In2AsP (Pm): finding the share of In replaced by Al that gives a chosen volume per atom

Which share of In replaced by Al brings the volume per atom of In2AsP (Pm) to 22.5 Å³, within 0.3 Å³? Calculations with PET-OMAD-S, carried out in UPET 0.3.1, settle this. The available runs are limited to 0, 16.7, 50, 83.3 and 100 %.

The search starts at 50 %, where the value is 24.0 Å³. With the value above the target, a probe at 100 % follows. It returns 21.6 Å³. A linear estimate from the last two runs puts the target near 81 %. We run at 83.3 %, the closest available setting, and obtain 22.4 Å³. This meets the target of 22.5 Å³ within the tolerance. The search stops after three runs.